The aim is a volume per atom of 13.376 Å³ for Ba3Ti2TaO9 (P4/mmm), with a tolerance of 0.030 Å³. The required biaxial strain in the (001) plane is located by a series of r2SCAN calculations in VASP. The settings considered here are restricted to -2, -1, 0, +1 and +2 %.

The search is begun at 0 %, where 13.191 Å³ is found.

It is known that stretching a crystal usually gives it more volume. With the current value too low, the calculation was therefore repeated at +1 %, which yielded 13.363 Å³. The result is therefore sufficiently close to the target of 13.376 Å³, and no further runs were needed.